The question addressed was at which biaxial strain in the (001) plane the mean nearest-neighbour distance of ScAl2GaN4 (P-42m) attains 1.9502 Å, within 0.0009 Å. It was answered by PBEsol calculations performed with VASP. For this search, computations are limited to the settings 0, +1.2, +2.4 and +3.6 %.

The search was started at +1.2 %. The result was 1.9438 Å. A value that is too low has been obtained up to this point. Since stretching a crystal usually moves its atoms apart, the setting +3.6 % is selected next, and the result is 1.9550 Å. The last two results, joined by a straight line, place the target at about +2.6 %. At +2.4 %, the nearest setting available, 1.9496 Å was obtained. The tolerance is met, and the search is concluded with three runs in total.